Finding the biaxial strain in the (0001) plane that gives TaMnB4 (R3m) a chosen maximum atomic spin moment

Goal: a maximum atomic spin moment of 1.401 μB for TaMnB4 (R3m), within 0.008 μB, by choosing the biaxial strain in the (0001) plane. Method: PBEsol, run in VASP. Only the settings -2, -1, 0, +1 and +2 % are open to us.

The search starts at +2 %, which gives 1.456 μB. The first run used an extreme setting. Its value is too high. Only settings on one side remain. The next run uses 0 %. It gives 1.364 μB.

By a linear estimate, the target lies at about +0.8 %. The nearest setting available is +1 %, which yields 1.406 μB. The result is close enough to 1.401 μB. The search is complete after three runs.